Calculations with PBEsol in VASP are used to find which of 13 crystals of space group C2 reaches a minimum direct gap of 1.5 eV, within 0.1 eV. We go through the candidates one by one.

For every candidate, the formation energy is already known from earlier calculations. Here they are.

```
candidate   formation energy (eV/atom)
K2GePbO4                       −1.6169
Cu2B2SeS3                      −0.3442
YScSi2O7                       −3.3088
ZnGa2Se2S2                     −0.6795
MgCdAs2O7                      −1.5907
SiS2                           −0.5206
Cu5Ag3O4                       −0.3049
WSnO5                          −1.9177
Cs2GePbO4                      −1.5428
Si2Ge3SnN8                     −0.4146
Cd6TeSe3S2                     −0.5394
Al8Sb4As3P                     −0.2689
Rb2GePbO4                      −1.5283
```

We can make use of earlier results for crystals of space group C2. In those, the formation energy and the minimum direct gap mostly move in opposite directions, so a higher formation energy points to a smaller minimum direct gap. The first candidate is Cu5Ag3O4, which gives 0.3 eV. The value is below the target. We therefore choose Rb2GePbO4, which has a lower formation energy of −1.5283 eV/atom, and obtain 2.7 eV. From the last two points, a straight line gives a formation energy of about −0.9166 eV/atom for the target. We pick ZnGa2Se2S2, whose formation energy of −0.6795 eV/atom is nearest, and obtain 1.8 eV. Drawing a straight line through the last two results, we expect the target near a formation energy of −0.3966 eV/atom. The closest remaining candidate is Si2Ge3SnN8 at −0.4146 eV/atom, and it gives 2.1 eV. With Si2Ge3SnN8 we moved away from the target, not toward it. The formation energy is a guide, not a rule, so the search continues. We are above the target, so the next crystal should have a higher formation energy. Cu2B2SeS3 fits, with −0.3442 eV/atom, and gives 1.5 eV. This is within the tolerance of the target, so this crystal is the one we were looking for.